For Mn3Al (I4/mmm), the biaxial strain in the (001) plane was sought at which the net spin moment per atom equalled 0.332 μB to within 0.004 μB. All runs used PBEsol in CP2K. Runs were possible only at -2, -1, 0, +1 and +2 %.

A first calculation at +1 % returned 0.369 μB.

Too high. A further run at +2 % was made to establish the direction and returned 0.334 μB. That value lay within the tolerance, and the search was closed.